**Searching films with (11-20) faces for a given electron affinity**

Out of 11 films with (11-20) faces, we want the one with an electron affinity of 4.30 eV, within 0.10 eV. Candidates are calculated in turn with PBE, using VASP.

Earlier calculations provide the band gap for every candidate, listed in the following table.

```
candidate,crystal structure,film,band gap (eV)
ScGaIn2N4(11-20),–,"7 Å, Ga at the surface",1.3
Si2GeSnC2(11-20),P3m1,3.5 Å,0.6
Zn3CdS4(11-20),P3m1,7.8 Å,2.3
ZnHgTeS(11-20),P3m1,4.3 Å,2.0
Ga2PN(11-20),R3m,5.3 Å,0.7
Al2In3Sb3As2(11-20),R3m,6.7 Å,0.4
Li2ClF(11-20),P3m1,14.2 Å,5.5
CdTe(11-20),wurtzite,14.0 Å,1.3
ScGaN2(11-20),P3m1,8.4 Å,1.8
LaAgO2(11-20),P6_3/mmc,7.7 Å,2.5
ZnBeO2(11-20),P3m1,5.9 Å,2.5
```

The choice follows a trend seen for films with (11-20) faces. Earlier results show that a larger band gap mostly comes with a smaller electron affinity.

1. The first calculation, for Li2ClF(11-20), gives an electron affinity of 1.90 eV.
2. The result falls short, so we pick ZnHgTeS(11-20), whose band gap is smaller at 2.0 eV. We get 3.75 eV.
3. Below the target, so a smaller band gap is next: ScGaIn2N4(11-20) with 1.3 eV. Result: 4.34 eV.

So this crystal is the one we were looking for.